## Screening crystals of space group Pm for a target band gap

We searched among 12 crystals of space group Pm for one with a band gap of 1.37 eV, within 0.06 eV, calculating the band gap with HSE06@PBE in GPAW for one candidate at a time. Structural relaxation had been carried out separately with PBE+D3(BJ) before the properties were computed.

The known values of the mean atomic mass for the candidates are collected in the following table.

| candidate | mean atomic mass (u) |
|---|---|
| Ga2In2TeSe3 | 92 |
| Sb8Se5S7 | 80 |
| Mo2TeSeS2 | 77 |
| Mo4TeSe2S5 | 69 |
| AlGaIn2Te2Se2 | 92 |
| Al8Se5S3 | 44 |
| ZrPtP2Br2 | 85 |
| Bi2Sb2Se3S3 | 99 |
| WMoS4 | 68 |
| Al2Ga2In4Se5S3 | 71 |
| As4Se2S2Br3Cl | 66 |
| Bi4Sb4Te3Se3S6 | 107 |

Earlier results for crystals of space group Pm link a higher mean atomic mass to a smaller band gap in most cases, and this tendency served as a guide in choosing among them.

We began with Bi4Sb4Te3Se3S6, for which the calculation yields 0.55 eV.

The value falls short of the target, and we therefore selected Sb8Se5S7, whose mean atomic mass of 80 u is lower. Its calculation gives 1.37 eV.

The crystal thus meets the target of 1.37 eV within the tolerance and is the one the search was aimed at.